For Ca2PbF6 (P-3m1), the question is which biaxial strain in the (11-20) plane brings the mean nearest-neighbour distance to 2.3805 Å within 0.0020 Å. Calculations with PBE in Quantum ESPRESSO were used to find out. It should be said that runs could only be carried out at -0.5, 0, +0.5 and +1 %, and no intermediate settings were considered.

I started at 0 %, which gives 2.3859 Å. It is known that stretching a crystal usually moves its atoms apart. As the result up to this point was too high, this pointed towards -0.5 %, which gave 2.3766 Å. None of the available settings met the tolerance. The target, 2.3805 Å, lies between the results for -0.5 % and 0 %, two neighbouring settings, and -0.5 % comes closest with 2.3766 Å. Drawing a straight line between the two results gives an estimate of about -0.29 % for the target.